### Finding the wanted mean nearest-neighbour distance among crystals of space group I-4

Using PBEsol in Quantum ESPRESSO, we calculate the mean nearest-neighbour distance of 9 crystals of space group I-4 one at a time until one lies within 0.0400 Å of 2.5707 Å. The mean atomic mass needs no new calculation. Its values for all candidates are:

| candidate | mean atomic mass (u) |
|---|---|
| RbKTc2O8 | 37 |
| LiIn2AuSe4 | 94 |
| GeSnS4 | 53 |
| Au2SnPbTe4 | 154 |
| HfSiSn2O8 | 48 |
| Ca2TiGeN4 | 32 |
| ZrTiGe2O8 | 34 |
| Cu2SnPbTe4 | 120 |
| Ag2SnPbTe4 | 132 |

Among crystals of space group I-4, a higher mean atomic mass has mostly gone with a larger mean nearest-neighbour distance in earlier results. The search uses this to choose candidates. For Ag2SnPbTe4, the first candidate, the calculation gives 2.8047 Å. We need a lower value and therefore a lower mean atomic mass. The next candidate, LiIn2AuSe4 (94 u), yields 2.5499 Å. This crystal meets the target of 2.5707 Å, and the search stops here.